Among 11 crystals of two elements, we search for one with a phonon-limited resistivity at 300 K of 11.4 μΩ cm, within 1.0 μΩ cm. Candidates are calculated one at a time with PBEsol in the unnamed code.

The table lists the Fermi velocity of the candidates, taken from earlier calculations.

| candidate | structure | mean Fermi velocity (×10⁵ m/s) |
|---|---|---|
| HfC | rock salt | 6.0 |
| PtRh | P-3m1 | 3.3 |
| Cu2Pt | CdI2 type | 8.4 |
| HfCd3 | I4/mmm | 4.5 |
| YTe | WC type | 2.7 |
| Zr3Al | Cu3Au type | 3.4 |
| PtRh | I4_1/amd | 3.8 |
| TaNb | Cmmm | 5.4 |
| RuMo | R-3m | 5.7 |
| ScSi | Cmcm | 4.3 |
| TaCu2 | P6/mmm | 5.3 |

For crystals of two elements, earlier results show that a higher Fermi velocity mostly goes with a lower phonon-limited resistivity at 300 K, and the choice of candidates follows this.

ScSi comes first and gives 17.4 μΩ cm. The result is too high. Next is TaCu2, whose Fermi velocity is higher (5.3 ×10⁵ m/s), giving 11.3 μΩ cm. The result meets the target of 11.4 μΩ cm within tolerance, and the search ends with this crystal after two runs.